Which of these 16 crystals that contain sulfur has a formation energy of -0.9741 eV/atom? We accept anything within 0.0300 eV/atom and check candidates one by one with PBE+D3(BJ) calculations in the unnamed code.

Each candidate's volume per atom is already known from earlier calculations, and the table collects them:

<table>
<tr><th>candidate</th><th>structure</th><th>volume per atom (Å³)</th></tr>
<tr><td>CrMoS6</td><td>Pm</td><td>24.6</td></tr>
<tr><td>GeSnSe3S</td><td>Cm</td><td>23.1</td></tr>
<tr><td>HfTaSeS3</td><td>P3m1</td><td>20.6</td></tr>
<tr><td>GaS</td><td>R-3m</td><td>21.6</td></tr>
<tr><td>Ge2TeSeS2</td><td>P3m1</td><td>21.6</td></tr>
<tr><td>NbWMo2S8</td><td>Imm2</td><td>17.6</td></tr>
<tr><td>TaReTeS3</td><td>P3m1</td><td>18.9</td></tr>
<tr><td>Zr2TaSnSe3S5</td><td>P3m1</td><td>21.8</td></tr>
<tr><td>In2TeSeS</td><td>R3m</td><td>25.7</td></tr>
<tr><td>Ga8Se7S</td><td>Cm</td><td>24.1</td></tr>
<tr><td>TaNbSe3S</td><td>P3m1</td><td>20.8</td></tr>
<tr><td>TiW3Te4S4</td><td>Pm</td><td>21.3</td></tr>
<tr><td>InAuS2</td><td>P3m1</td><td>24.6</td></tr>
<tr><td>Ti2SnS6</td><td>P-3m1</td><td>19.7</td></tr>
<tr><td>GaInSeS</td><td>P-6m2</td><td>25.3</td></tr>
<tr><td>Re2W3Se5S5</td><td>Cm</td><td>18.8</td></tr>
</table>

We can use a trend from earlier results: among crystals that contain sulfur, the volume per atom and the formation energy mostly rise together. So when the formation energy should be higher, we pick a candidate whose volume per atom is larger.

Starting with In2TeSeS, the formation energy is -0.4304 eV/atom. The result exceeds the target. The next choice, Zr2TaSnSe3S5, has a smaller volume per atom of 21.8 Å³ and gives -0.9803 eV/atom. This result is close enough to -0.9741 eV/atom, which makes it the crystal we were after.